We search among 11 crystals that contain germanium for one with an effective electron mass of 0.26 mₑ within 0.01 mₑ, computing one candidate at a time with LDA in CP2K. A relaxation with PBE precedes these calculations and fixes the structures.

For each candidate, the band gap is known from earlier calculations. The table lists these values.

| candidate | structure | band gap (eV) |
|---|---|---|
| Ge3SnO8 | Pmmm | 0.5 |
| In4SiGe3O14 | R-3m | 0.9 |
| Al4SiGeS10 | Pmn2_1 | 1.7 |
| Zn2SiGeN4 | Pc | 2.6 |
| Cd2GeSnO6 | R3 | 0.9 |
| Mg4Ti2SiGeO12 | R3 | 3.2 |
| SiGeSn2O8 | Immm | 0.9 |
| GeSnO4 | P2_1/c | 0.5 |
| Ge5Te4S | Cm | 0.6 |
| GeO2 | Cc | 3.2 |
| SiGe5N8 | R-3m | 2.0 |

Earlier results indicate that, among crystals that contain germanium, the effective electron mass is mostly larger when the band gap is larger. We let this guide the search.

The search opens with GeO2. Its effective electron mass is 0.52 mₑ.

The result lies above the target. We move to a smaller band gap and choose Zn2SiGeN4 (2.6 eV), which yields 0.26 mₑ.

This crystal matches the target of 0.26 mₑ, and the search stops after two runs.